We have 12 crystals that contain antimony and want one with a longitudinal speed of sound of 4.94 km/s, give or take 0.05 km/s. The longitudinal speed of sound is calculated with PET-MAD-S 1.6, using UPET, for one crystal at a time. The following table gives the volume per atom for each candidate, as obtained in earlier calculations.

| candidate | volume per atom (Å³) |
|---|---|
| Ga3In2BSb6 (P3m1) | 29.010 |
| GaIn2B3Sb6 (P3m1) | 24.678 |
| GaIn3Sb2As2 (Fmm2) | 30.017 |
| GaInSb2 (P3m1) | 31.994 |
| Zr2AlSb3 (P-4m2) | 22.841 |
| Ga5SbAs2P2 (Imm2) | 22.848 |
| B4Sb2AsP (P3m1) | 15.362 |
| AlGaIn4Sb6 (Cm) | 32.974 |
| GaIn2Sb2As (C2/m) | 24.874 |
| Al3In3Sb2AsP3 (Amm2) | 25.928 |
| Ga2In4Sb3P3 (C2) | 27.886 |
| In6SbAs5 (Pm) | 29.429 |

The search is guided by a trend seen in earlier results for crystals that contain antimony, where a larger volume per atom mostly goes with a lower longitudinal speed of sound. For GaIn2B3Sb6, our first candidate, the calculation gives 4.10 km/s. Too low. We therefore choose Ga5SbAs2P2, with a smaller volume per atom of 22.848 Å³, and obtain 4.94 km/s. This result agrees with 4.94 km/s within the tolerance, and the search ends with this crystal after two runs.